The aim was a band gap of 4.13 eV for SrSe (rock salt), within 0.01 eV, by varying the shear strain between [001] and [110]. Calculations used GLLB-SC in GPAW 26.7.0. The crystal structures had been relaxed beforehand with PBEsol. Only 0, +2.25, +4.5 and +6.75 % are available as settings for the runs.

A first calculation at 0 % yields 4.29 eV. The first run, at one end of the range of settings, gave a value above the target. All remaining settings lay on one side of it. We therefore ran +4.5 % next, which gave 4.13 eV. The search stops here, since the result matches 4.13 eV within the tolerance.